The target is a transverse strain of 0.722 % for SrCuSeF (P4/nmm), with a tolerance of 0.070 %. The setting to be varied is the strain along [110] under uniaxial stress. All runs use HISS in the unnamed plane-wave code. The choice of setting is limited. A run can be made at -2, -1, +1 and +2 % only.

The first setting is +1 %. It gives -0.352 %. So far the result is too low. It is known that a crystal that is stretched in one direction usually shrinks across it. The search therefore moves to -1 %. The value there is 0.363 %.

Drawing a straight line through the last two points, we expect the target near -2.0 %. The run at -2 %, the nearest setting, gives 0.740 %. The target of 0.722 % is thus met. The search required three runs.

The following table summarises the runs. The order is that in which they were carried out.

<table>
<tr><th>strain (%)</th><th>transverse strain (%)</th></tr>
<tr><td>1</td><td>-0.352</td></tr>
<tr><td>-1</td><td>0.363</td></tr>
<tr><td>-2</td><td>0.740</td></tr>
</table>